Search over biaxial strain in the (0001) plane for a prescribed volume per atom of SnS2 (CdI2 type)

The question is at which biaxial strain in the (0001) plane the volume per atom of SnS2 (CdI2 type) equals 21.23 Å³, to within 0.01 Å³. It is answered by LDA calculations carried out in CP2K. Runs are available only at the following settings: -1.5, -1, -0.5 and 0 %.

At -1.5 %, the calculated value is 21.14 Å³. Because stretching a crystal usually gives it more volume, and the value obtained so far is too low, the search moves to -1 %. This run gives 21.23 Å³. This value lies within the tolerance around the target of 21.23 Å³, so the search stops here.